Which of 8 crystals that contain beryllium has a band gap of 3.503 eV, within 0.100 eV? Candidates are calculated one by one with optB86b-vdW in VASP.

Mean atomic mass is already known for all candidates:

```
candidate	mean atomic mass (u)
Be2SiSnP4 (I-4)	36
BePd (CsCl type)	58
BeCdSeS (P3m1)	58
BeS (P-3m1)	21
BeS (wurtzite)	21
Be2C (antifluorite)	10
BeS (zinc blende)	21
BeS (NiAs type)	21
```

Guide for the selection: in earlier results for crystals that contain beryllium, mean atomic masses and band gaps mostly move in opposite directions.

The first crystal calculated is BeCdSeS, with a band gap of 0.939 eV. This lies below the target. A crystal with a lower mean atomic mass is tried next: BeS (P-3m1), at 21 u. The result is 3.557 eV. The result is close enough to 3.503 eV, so this crystal is the one. Search finished.